# Crystals of space group P-43m: looking for a chosen linear thermal expansion coefficient at 300 K

Here the task is to find, among 12 crystals of space group P-43m, a crystal whose linear thermal expansion coefficient at 300 K is 3.1 ×10⁻⁶/K, with a tolerance of 0.2 ×10⁻⁶/K. Each candidate is calculated separately with PBEsol, running Quantum ESPRESSO.

For each candidate the Debye temperature is already available from earlier calculations. I list them here.

```
candidate    elastic Debye temperature (K)
Ga4SbN3                             352.07
Al4As3P                             410.18
Si4GeC3                             767.32
ZnCd3Te4                            173.13
Be4TeS3                             540.01
Mg4Ag4Sb3As                         202.85
Al4Sb3P                             318.70
Al4PN3                              748.84
GaAl3As4                            366.06
Ga4As3P                             353.28
Zn3HgTe4                            193.86
SiC7                               1725.16
```

Among crystals of space group P-43m, a higher Debye temperature has mostly gone with a smaller linear thermal expansion coefficient at 300 K in earlier results, so I let that steer the search.

1. For Zn3HgTe4, the first candidate, I find 7.5 ×10⁻⁶/K.
2. Too high, then. I move to Al4PN3, whose Debye temperature is higher at 748.84 K, and get 4.2 ×10⁻⁶/K.
3. A linear estimate from the last two runs gives a Debye temperature of about 933.83 K. The closest candidate still available is Si4GeC3, at 767.32 K, and it comes out at 3.1 ×10⁻⁶/K.

That meets the target 3.1 ×10⁻⁶/K within the tolerance, so the search ends with this crystal.